At which pressure does the mean nearest-neighbour distance of B6PN5 (P-62m) reach 1.4879 Å, within 0.0005 Å? Calculations with GFN1-xTB in tblite 0.8.0 answer this question. Calculations can only be run at 0, 1.5, 3, 4.5 and 6 GPa.

The first run, at 0 GPa, gives 1.4981 Å.

It is known that pressure usually brings the atoms closer together. As the current value is too high, the next setting is 3 GPa, and it gives 1.4928 Å.

Drawing a straight line through the last two results puts the target near 5.8 GPa, so the next run is at 6 GPa. It gives 1.4882 Å.

The target of 1.4879 Å is met within the tolerance, and no further runs are needed.